## Finding the strain along [100] under uniaxial stress that gives RhRu2 (Cmcm) a chosen volume per atom

At what strain along [100] under uniaxial stress does the volume per atom of RhRu2 (Cmcm) come to 13.69 Å³, within 0.01 Å³? To answer this, we carried out PET-OMat-S calculations with UPET 0.3.1. Only the settings -2.4, -1.6, -0.8 and 0 % are accessible in these calculations.

We started at -0.8 %, which gives 13.79 Å³. At this point the value is too high. It is known that stretching a crystal usually gives it more volume. Following this, we chose -2.4 %, which gives 13.67 Å³. Now the target is enclosed by the runs at -2.4 % and -0.8 %, and the next run is placed between them, at -1.6 %. It gives 13.73 Å³. Settings -2.4 % and -1.6 % are adjacent, and their results enclose the target of 13.69 Å³. Neither is close enough, however. The best available choice is -2.4 %, which gives 13.67 Å³. Drawing a straight line between the two results, one would expect the target near -2.13 %.

For reference, every run discussed so far is collected in the following table in the order it was made.

```
strain (%)  volume per atom (Å³)
-0.8                       13.79
-2.4                       13.67
-1.6                       13.73
```